Finding a wanted net spin moment per atom among crystals that contain copper

The aim is to find which of 12 crystals that contain copper has a net spin moment per atom of 0.72 μB, within 0.05 μB. The net spin moment per atom is calculated with AM05 in VASP 6.6.1, one candidate at a time. The crystal structures were relaxed beforehand with a different method, PBEsol.

The table below lists the density of states near the Fermi level of each candidate, taken from earlier calculations.

| candidate | DOS within 0.2 eV of the Fermi level (states/eV per atom) |
|---|---|
| TiCuPbH6 (F-43m) | 0.44 |
| Co3Cu (I4/mmm) | 1.33 |
| CoNi2Cu2 (R3m) | 0.97 |
| Ba2CuMoSe6 (I4/m) | 0.47 |
| CoCuAgSn (R3m) | 0.93 |
| CoCu (NiAs type) | 1.01 |
| InCuSn2O6 (Pmm2) | 0.24 |
| CoCu (Amm2) | 0.98 |
| Fe2Cu2Te3S (C2) | 0.82 |
| CoCu (CsCl type) | 0.90 |
| Ni7Cu (Fm-3m) | 1.43 |
| Co7Cu (C2/m) | 1.11 |

Earlier results for crystals that contain copper indicate that the density of states near the Fermi level and the net spin moment per atom mostly rise together. Candidates with a higher density of states near the Fermi level are therefore expected to have a larger net spin moment per atom.

1. The search begins with Co7Cu, and the calculation gives 1.41 μB.
2. Because the last result is too high, the search moves to a crystal with a lower density of states near the Fermi level, namely TiCuPbH6 (0.44 states/eV per atom). The result is 0.06 μB.
3. A straight line fitted to the previous two results reaches the target at a density of states near the Fermi level of about 0.77 states/eV per atom. Of those not yet calculated, Fe2Cu2Te3S (0.82 states/eV per atom) comes nearest and yields 0.60 μB.
4. Drawing a straight line through the two most recent results points to a density of states near the Fermi level near 0.90 states/eV per atom. Among the crystals left, CoCu (CsCl type), at 0.90 states/eV per atom, is nearest, and its result is 0.73 μB.

The target is reached with CoCu (CsCl type), at 0.73 μB. In total, four runs were needed.